**The lattice parameter b of In3Se2S (single layer) as a function of share of In replaced by Ga**

For In3Se2S (single layer) I wanted the share of In replaced by Ga at which the lattice parameter b reaches 19.80 Å, within 0.07 Å. I searched for it with SevenNet-l3i5 calculations in SevenNet. The settings are limited to 0, 33.3, 50, 83.3 and 100 %, so any run has to use one of them.

I started at 50 %, which gave 20.35 Å. The value is too high, and one run alone does not show the direction. A second run at 0 % gave 20.95 Å. A linear estimate from the last two runs points to about 96 %. I used 100 %, the closest available setting, and it gave 19.53 Å. A straight line through the last two runs reaches the target at about 81 %. The nearest setting available is 83.3 %, and it gave 19.82 Å. Since this lies within the tolerance, no further runs were needed. The search took four runs in total.

Here is the complete list of runs, in the sequence in which I made them:

| share replaced (%) | b (Å) |
|---|---|
| 50 | 20.35 |
| 0 | 20.95 |
| 100 | 19.53 |
| 83.3 | 19.82 |